# A worked example: setting the uniaxial stress of HfTi2Nb2N5 (R3m) through the strain along [0001] under uniaxial stress

The task is to find the strain along [0001] under uniaxial stress at which HfTi2Nb2N5 (R3m) has a uniaxial stress of 3.8 GPa, allowing a deviation of 0.7 GPa. To do so, we perform calculations with PBE in VASP 6.6.1. The available settings are limited to -2, -1, +1 and +2 %, and the answer must be sought among these.

We begin at −1 % and obtain −3.5 GPa. Our result is too low, and we use what is known to decide the next step. As more stretching needs more tensile stress, the appropriate setting is +2 %. With it we obtain 6.9 GPa. A linear estimate from the last two runs places the target near +1.1 %. The closest setting we can use is +1 %, and there the result is 3.5 GPa. This lies within the tolerance, and we stop the search at this point.